Among 11 crystals of space group P4_2/mnm that contain oxygen, which reaches a density of 5.86 g/cm³ to within 0.20 g/cm³? Calculations with SevenNet 0.13.0 at the SevenNet-l3i5 level, one crystal at a time, decide it.

Known values of the mean atomic mass for the candidates:

| candidate | mean atomic mass (u) |
|---|---|
| CoSb2O6 | 44.3 |
| NbO2 | 41.6 |
| SiO2 | 20.0 |
| ZrO2 | 41.1 |
| MgBi2O6 | 59.8 |
| TiO2 | 26.6 |
| ZnO | 40.7 |
| CuBi2O6 | 64.2 |
| Ta2ZnO6 | 58.1 |
| K2Zn6O7 | 38.8 |
| SnO2 | 50.2 |

The choice is guided by earlier results for crystals of space group P4_2/mnm that contain oxygen: where the mean atomic mass is higher, the density is mostly higher. First up is MgBi2O6: 7.41 g/cm³. Since the value is too high, we pick CoSb2O6 with its lower mean atomic mass (44.3 u) and obtain 6.28 g/cm³. From a straight line through the last two points, the mean atomic mass should be near 38.5 u. We choose K2Zn6O7, with 38.8 u, and obtain 4.71 g/cm³. A straight line through the last two results puts the target at a mean atomic mass of about 42.8 u. Closest among those left is NbO2 (41.6 u), which gives 5.65 g/cm³. After four runs, the search stops without a find. Going by the results and the search rule, the mean atomic mass should be between 41.6 u and 44.3 u, and none of the remaining candidates has a value in that range. The closest was NbO2, with 5.65 g/cm³.